### Finding the pressure at which HfTiPb2O6 (I4mm) reaches a given density

At which pressure does the density of HfTiPb2O6 (I4mm) reach 9.55 g/cm³, within 0.02 g/cm³? rev-vdW-DF2 calculations in CP2K answer this. Calculations are available only at the following settings: 0, 2.5, 5 and 7.5 GPa.

The first run, at 0 GPa, gives 9.10 g/cm³. Because pressure raises the density and the value so far is too low, 2.5 GPa is the setting to try next. It gives 9.27 g/cm³.

A linear estimate from the last two runs points to about 6.6 GPa. The closest setting available is 7.5 GPa, which gives 9.55 g/cm³. The value falls inside the tolerance around the target, 9.55 g/cm³, and the search ends.